The aim is to find the strain along [010] under uniaxial stress at which the minimum direct gap of Ba2TaBiO6 (C2/m) comes to 2.42 eV, within 0.01 eV, using LDA calculations in SIESTA. HSE06 was used beforehand to relax the crystal structures. The accessible settings are limited to -4.5, -3, -1.5 and 0 %, and no intermediate values can be run.

The search starts at 0 %, which gives 2.51 eV. With the first run at the end of the available range and its result too high, all remaining candidates lie on one side. −3 % is tried next and gives 2.32 eV. The last two runs, joined by a straight line, put the target near −1.4 %. −1.5 % is the closest available setting and gives 2.42 eV. The search is complete, since this value is within the tolerance.